Crystals that contain selenium: looking for a chosen minimum direct gap

Which of 17 crystals that contain selenium has a minimum direct gap of 0.967 eV, within 0.040 eV? We calculate the minimum direct gap one candidate at a time with r2SCAN+rVV10 in VASP. For the structures, we relied on a prior relaxation with PBE+D3(BJ).

The mean atomic mass of each candidate is known beforehand and is shown below.

| candidate | mean atomic mass (u) |
|---|---|
| WTeSe (P6_3mc) | 130 |
| Mo2SeS3 (P2/m) | 61 |
| Sb2Te2Se (R-3m) | 116 |
| Mo2SeS3 (Pmm2) | 61 |
| ZrSnSe2S2 (P3m1) | 72 |
| Sc2Sb2Te3Se3 (Cm) | 95 |
| ZrSn2Se5S (P3m1) | 84 |
| HfSnSe3S (P3m1) | 94 |
| Y2TeSeO (R3m) | 80 |
| Mo4Se3S5 (P3m1) | 65 |
| W2MoSe2S4 (P3m1) | 83 |
| ZnSe (zinc blende) | 72 |
| Ga2SeS (R3m) | 63 |
| SiSn4Se10 (P-3m1) | 86 |
| Al2SeS (Cm) | 41 |
| W3MoTe2Se6 (Pmm2) | 115 |
| W4Se7S (P3m1) | 110 |

Among crystals that contain selenium, a higher mean atomic mass has mostly gone with a smaller minimum direct gap in earlier results. We use that to guide the choice. The first candidate is Ga2SeS, and its minimum direct gap comes out as 1.578 eV. The result is too high, so the next mean atomic mass should be higher. Sc2Sb2Te3Se3 has 95 u. It gives 0.991 eV. That matches the target of 0.967 eV, and the search ends after two runs.